Which of 12 crystals of space group P-1 has a band gap of 0.49 eV, within 0.10 eV? To answer this, the band gap is calculated for one candidate at a time with PBE in VASP.

The table below gives the mean nearest-neighbour distance of each candidate, taken from earlier calculations.

| candidate | mean nearest-neighbour distance (Å) |
|---|---|
| Li8WSnO8 | 1.90 |
| In2PO5 | 1.79 |
| YScIn2N4 | 2.30 |
| Ba2Sr2Zr3HfO12 | 2.23 |
| ZnHgPt2F12 | 2.00 |
| Li3AlMo2As2O14 | 1.80 |
| RbInBP2HO9 | 1.58 |
| CuWS4 | 2.26 |
| NiPd2PtSi4 | 2.39 |
| Rb3Ag2AuC6N6 | 1.63 |
| Sc8AlInN10 | 2.20 |
| Bi3AsO7 | 2.01 |

In earlier results for crystals of space group P-1, a smaller band gap was mostly found where the mean nearest-neighbour distance was larger. This relation, limited to crystals of space group P-1, is used to select candidates.

The first candidate is CuWS4, with a band gap of 0.00 eV.

Too low, so the search moves to a smaller mean nearest-neighbour distance. Sc8AlInN10, at 2.20 Å, yields 0.51 eV.

This is the crystal sought, as its value is close enough to 0.49 eV.